Tuning the mean nearest-neighbour distance of WSiGe (I4mm) by thickness of a film with (110) faces

The aim was to find the thickness of a film with (110) faces at which WSiGe (I4mm) has a mean nearest-neighbour distance of 2.5576 Å, to within 0.0020 Å, using r2SCAN+D3(BJ)-ATM calculations in the unnamed plane-wave code. Calculations are available only at 7, 9.3, 11.6 and 13.9 Å, so the answer is limited to these settings.

The first run, at 11.6 Å, gives 2.5459 Å.
The value is below the target, but a single run gives no direction, so we tried 13.9 Å next and obtained 2.5567 Å.
This is within the tolerance, which ends the search after two runs.